### Selecting among crystals of space group R3m by Debye temperature

The aim is to find, among 12 crystals of space group R3m, one whose Debye temperature equals 170.67 K within 20.00 K. Candidates are calculated one at a time with PET-OMAD-S, using UPET.

For each candidate, the mean nearest-neighbour distance from earlier calculations is given below.

```
candidate	mean nearest-neighbour distance (Å)
Ti2NbN2	2.1047
AlGaB2N4	1.6578
Be4CdS5	2.1235
Ga2CS	2.0641
ZnBeTeSe	2.3249
RbIO3	2.1126
TiNbSiC	2.2721
Si7C3	1.9790
BaSrPI	3.1660
Zn5Te2Se3	2.4752
V2Ru3Ge2	2.4724
Ga3InBi3P	2.5616
```

Among crystals of space group R3m, a larger mean nearest-neighbour distance mostly goes with a lower Debye temperature, according to earlier results. The search uses this trend.

As the first candidate, Zn5Te2Se3 has a Debye temperature of 239.97 K. To lower the result, we select Ga3InBi3P, with a larger mean nearest-neighbour distance of 2.5616 Å. Its value is 173.06 K. It is the crystal that was looked for, and the search ends here.